# Tuning the film height of SnPbCl4 (single layer) by adjusting the strain along a shortest lattice vector under uniaxial stress

At what strain along a shortest lattice vector under uniaxial stress does the film height of SnPbCl4 (single layer) reach 2.957 Å, to within 0.004 Å? Calculations with SevenNet-0 in SevenNet answer the question. Any answer has to come from a short list, since runs are available at 0, +1, +2 and +4 % and nowhere in between.

The first run, at 0 %, gives 3.004 Å.

The search began at an extreme setting, and the result came out too high. That leaves settings on one side only. Trying +2 % next gives 2.959 Å. The result is within the tolerance, so the search finishes after two runs.